# Adjusting biaxial strain in the (0001) plane to reach a target band gap for Zn4CdS5 (P3m1)

The task is to find the biaxial strain in the (0001) plane at which Zn4CdS5 (P3m1) has a band gap of 2.03 eV, to within 0.01 eV. I use r2SCAN in VASP for the runs. Calculations can be run at -2, -1, 0, +1 and +2 %, but not at values in between or beyond these.

At 0 %, the first calculation yields 1.95 eV. That is too low, and one run does not tell me which way to go, so I make a second run at +1 %. It gives 1.99 eV. The straight line through the last two results crosses the target at about +2.0 %. At the nearest setting, +2 %, I get 2.03 eV. That is within the tolerance, so the search stops here.

All runs described so far are summarized below, listed in the order they were made.

```
strain (%)  band gap (eV)
0                    1.95
1                    1.99
2                    2.03
```